Question: at which strain along [0001] under uniaxial stress does the mean nearest-neighbour distance of Ga4InSbP4 (R3m) reach 2.3949 Å, within 0.0008 Å? I answer it with PBEsol calculations in VASP. My calculations are restricted to -1, -0.5, 0, +0.5 and +1 %, so the answer has to come from those runs.

Starting point: −1 %, giving 2.3906 Å. The last result is too low, and stretching a crystal usually moves its atoms apart. I therefore chose 0 % as the next setting. Result: 2.3984 Å. Taking the last two points as a straight line puts the target at roughly −0.45 %, so I go to −0.5 %, the nearest setting. It gives 2.3944 Å. This is close enough to 2.3949 Å, and the search ends.